Among 12 crystals of space group Cm that contain phosphorus, I looked for one with a lattice parameter b of 3.915 Å (within 0.020 Å), calculating the candidates one after another with revPBE+D3(BJ) in CP2K 2026.2. The table below gives the mean atomic mass of each candidate, which is already available.

| candidate | mean atomic mass (u) |
|---|---|
| Al6As2PN3 | 32.1 |
| AlGaIn4As2P4 | 69.1 |
| GaIn2Sb2P | 95.6 |
| GaInP2 | 61.6 |
| In4SbAs2P | 95.2 |
| AlGa3In2P6 | 54.3 |
| GaAlP2 | 39.7 |
| Ga2SbP | 73.0 |
| Ga2AsP | 61.3 |
| AlIn2AsP2 | 65.6 |
| GeSnAsP | 74.3 |
| Ge2SnPbAs2P2 | 85.4 |

For crystals of space group Cm that contain phosphorus, earlier results show that the lattice parameter b is mostly larger where the mean atomic mass is higher, so the search follows that trend.

The first candidate is GaInP2, and its lattice parameter b comes out at 3.983 Å. As the result lies above the target, the search continues with AlGa3In2P6, where the mean atomic mass is lower at 54.3 u, and obtains 3.933 Å. That matches the target of 3.915 Å, and the search ends after two runs.